The aim of this part of the work was to locate the biaxial strain in the (11-20) plane for which the density of GePb (wurtzite) equals 7.337 g/cm³ within a tolerance of 0.010 g/cm³. The calculations were carried out with r2SCAN in VASP. Since runs are possible only at -0.75, 0, +0.75 and +1.5 %, the answer is restricted to these values.

An initial calculation at 0 % yields 7.307 g/cm³. It is known that stretching a crystal usually lowers its density. As the current result was too low, this pointed to -0.75 % as the next setting, and the run there gave 7.380 g/cm³. Between the neighbouring settings -0.75 % and 0 % the result passes the target of 7.337 g/cm³, yet neither setting gives a value within the tolerance, so the search concluded without a match. The nearer result belongs to 0 % (7.307 g/cm³), and interpolating linearly suggests the target would be met at about -0.31 %.